This section searches 9 films that contain phosphorus for one whose electron affinity equals 4.192 eV, allowing a deviation of 0.040 eV. Each candidate is calculated separately in VASP with optB86b-vdW. Structural relaxation had been carried out beforehand with r2SCAN, and the resulting structures were used without further change.

The following table lists the band gap of the candidates, taken from earlier calculations.

| candidate | crystal structure | film | band gap (eV) |
|---|---|---|---|
| In3SbAsP(010) | Cm | 4.4 Å | 1.427 |
| Al2BAsP2(100) | I-4m2 | 3.6 Å | 1.671 |
| InB3Sb2P2(11-20) | R3m | 9.3 Å | 0.383 |
| AlInP2(100) | P-4m2 | 18.0 Å | 1.093 |
| HgP4(010) | P2_1/c | 15.6 Å | 0.509 |
| InBP2(11-20) | R3m | 7.3 Å | 0.627 |
| Na3PN2O6(010) | Imm2 | 15.7 Å | 2.364 |
| AlGaPN(11-20) | P3m1 | 7.0 Å | 1.198 |
| BaZn2P2(100) | I4/mmm | 7.9 Å | 0.370 |

The choice of candidates draws on earlier results for films that contain phosphorus, which indicate that a larger band gap mostly goes together with a smaller electron affinity.

The first candidate is Al2BAsP2(100), with an electron affinity of 3.563 eV. The result is below the target, which points to a crystal with a smaller band gap. For AlInP2(100), with a band gap of 1.093 eV, the value obtained is 4.332 eV. A straight line through the last two results places the target at a band gap of about 1.198 eV. Of the remaining candidates, AlGaPN(11-20) comes nearest, with 1.198 eV, and it gives 4.199 eV. The deviation from the target lies within the tolerance. This crystal is accordingly the one sought, found after three runs.